# Screening selenium-doped crystals that contain chlorine by gap between filled and empty levels

Among 9 selenium-doped crystals that contain chlorine, one with a gap between filled and empty levels of 0.606 eV is sought. The tolerance is 0.050 eV. Candidates are calculated one after the other with r2SCAN in the unnamed code. The table below shows the distance to the site's neighbours for each candidate. These values come from earlier calculations.

```
candidate     crystal structure                      defect  mean distance to neighbours (Å)
Rb3Cr2Cl9              P6_3/mmc  Se-doped, cell of 28 atoms                            2.453
K2BrClO6                    R3m  Se-doped, cell of 40 atoms                            1.663
K2PtCl4                  P4/mmm  Se-doped, cell of 28 atoms                            2.338
Ac2BrClO2                  P4mm  Se-doped, cell of 24 atoms                            3.665
KCl                   rock salt  Se-doped, cell of 32 atoms                            3.253
LiH3C3N3ClO3                R3m  Se-doped, cell of 56 atoms                            2.155
Hg3S2Cl2                  I2_13  Se-doped, cell of 28 atoms                            2.528
Th2BrN2Cl                P2_1/m  Se-doped, cell of 24 atoms                            3.547
KClO3                    P2_1/m  Se-doped, cell of 40 atoms                            1.656
```

Among selenium-doped crystals that contain chlorine, a larger distance to the site's neighbours mostly goes with a smaller gap between filled and empty levels. Earlier results show this. The choice of candidate follows from it.

Se-doped KClO3 is calculated first. Its gap between filled and empty levels is 1.271 eV. This lies above the target. The search moves to a larger distance to the site's neighbours. The candidate is Se-doped K2PtCl4 (2.338 Å), and it gives 0.598 eV. It matches the target of 0.606 eV. The search stops after two runs.